### Which of the crystals of three elements has the wanted Fermi velocity

Sought is a crystal among 9 crystals of three elements whose Fermi velocity lies within 0.100 ×10⁵ m/s of 7.279 ×10⁵ m/s. Calculations use HSE06 in the unnamed code, one candidate after another. All structures come from an earlier relaxation with r2SCAN, a different method. For all candidates, the mean atomic mass is given below:

```
candidate  structure  mean atomic mass (u)
LuPd2Sn      Heusler                 126.6
TiPd2Sn      Heusler                  94.9
NbSiC2           R3m                  36.3
WSiC2            R3m                  59.0
ZrTiN2         P-6m2                  41.8
ScPd2Sn      Heusler                  94.1
VSiC2            R3m                  25.8
MoSiC2           R3m                  37.0
VMoN2          P-6m2                  43.7
```

Among crystals of three elements, a higher mean atomic mass has mostly gone with a higher Fermi velocity in earlier results, so the search uses this as a guide.

1. First comes NbSiC2. Its Fermi velocity is 3.930 ×10⁵ m/s.
2. Too low. Next is LuPd2Sn, chosen for its higher mean atomic mass of 126.6 u, and it gives 7.343 ×10⁵ m/s.

Match found. The search is complete after two runs.